The question is which of 12 crystals that contain germanium has a Young's modulus of 55.6 GPa, within 7.0 GPa. I calculated the Young's modulus for one candidate at a time, with SevenNet-0 in SevenNet.

Earlier calculations give the volume per atom of each candidate. Here they are:

| candidate | structure | volume per atom (Å³) |
|---|---|---|
| Ge3Sn3N8 | R-3m | 11.97 |
| TiGeO3 | cubic perovskite | 11.67 |
| Sc2SiGe | Amm2 | 18.74 |
| Ni8Si3Ge5 | Pm | 13.08 |
| TiRu2GeO8 | Immm | 10.63 |
| Ni2SiGe | Pmn2_1 | 12.90 |
| Mg2TiGeO6 | R3 | 10.27 |
| Si2GeSnO8 | Pm | 9.53 |
| CoGe | CsCl type | 12.39 |
| Si3Ge8Sn6C3 | Pm | 22.13 |
| ThCo2Ge2 | P4/nmm | 16.68 |
| ZrSi4Ge4SnC2 | Pmm2 | 19.09 |

For crystals that contain germanium, earlier results link the two properties in opposite directions. Those with a larger volume per atom mostly have a lower Young's modulus. I picked candidates on that basis. The first candidate is ZrSi4Ge4SnC2. Its Young's modulus comes out as 70.2 GPa. Too high, so I picked Si3Ge8Sn6C3, whose volume per atom is larger at 22.13 Å³. Its result is 50.5 GPa. That settles it, after two runs in total.